The aim is to find the share of Ga replaced by Al at which the volume per atom of GaInCu2O4 (P-3m1) reaches 12.199 Å³, to within 0.030 Å³. Calculations with PBE in VASP 6.6.1 are used for this. Calculations are restricted to 0, 33.3, 66.7 and 100 %, with no values in between.

At 33.3 %, the first result is 12.645 Å³.

The value is too high. With only one run the direction is unknown, so a second run follows at 0 %, giving 12.857 Å³.

The last step went the wrong way, so the next run is at 66.7 %, on the other side. It gives 12.434 Å³.

That moved towards the target but fell short. Going further, to 100 %, gives 12.220 Å³.

This is within the tolerance, so the search ends.